Worked exercise: using SevenNet-l3i5+D3(BJ) in SevenNet 0.13.0, determine the share of Si replaced by Sn for which the volume per atom of Si3GeO8 (P2/m) equals 11.8 Å³ to within 0.2 Å³. The settings at which a run can be made are 0, 33.3, 66.7 and 100 %, and none besides.

We begin at 33.3 % and obtain 9.3 Å³.

This is too low, and a single run cannot tell us which way to go, so a second run is made at 0 %. It gives 8.3 Å³.

This was a step in the wrong direction. A run at 100 %, on the other side, returns 11.7 Å³.

This lies within the tolerance, so we are finished after three runs.